Among 13 crystals that contain tungsten, a crystal with a density of states near the Fermi level of 0.34 states/eV per atom, within 0.02 states/eV per atom, is sought. Candidates are calculated one after another with r2SCAN, using VASP. For each candidate, the mean nearest-neighbour distance has already been calculated. The values are as follows.

| candidate | mean nearest-neighbour distance (Å) |
|---|---|
| WMoSi3Ge (Cm) | 2.5972 |
| WP (I4_1md) | 2.4567 |
| AlWS4 (Cmmm) | 2.3512 |
| NbW (P3m1) | 2.7313 |
| TaW6 (C2/m) | 2.7351 |
| TiAl2RuW (I4mm) | 2.6330 |
| ReW3 (R-3m) | 2.7172 |
| ZrNbW2C4 (C2/m) | 2.1791 |
| TaW3 (Cu3Au type) | 2.8765 |
| TaWMo2N4 (Pmm2) | 2.1714 |
| TaNb2WP4 (Amm2) | 2.4963 |
| Ta2WMoP4 (P3m1) | 2.4857 |
| TaNbW2 (F-43m) | 2.7942 |

Earlier results for crystals that contain tungsten show that those with a larger mean nearest-neighbour distance mostly have a higher density of states near the Fermi level. This guides the choice of candidates.

1. The first calculation concerns TaNbW2. Its density of states near the Fermi level comes out at 0.69 states/eV per atom.
2. Since the value exceeds the target, the next candidate should have a smaller mean nearest-neighbour distance. The calculation for TaNb2WP4, whose mean nearest-neighbour distance is 2.4963 Å, gives 0.30 states/eV per atom.
3. Because the result lies below the target, the choice falls on a crystal with a larger mean nearest-neighbour distance, namely WMoSi3Ge (2.5972 Å). The calculated value is 0.08 states/eV per atom.
4. The value for WMoSi3Ge lies further from the target than before, although the rule of thumb suggested otherwise. Factors other than the mean nearest-neighbour distance therefore play a role. The search is continued. To bring the result up, a candidate with a larger mean nearest-neighbour distance is needed. The next calculation is for TaW6, with a mean nearest-neighbour distance of 2.7351 Å, and gives 0.34 states/eV per atom.

The calculation for TaW6 gives 0.34 states/eV per atom, which meets the target of 0.34 states/eV per atom. In total, four runs were required.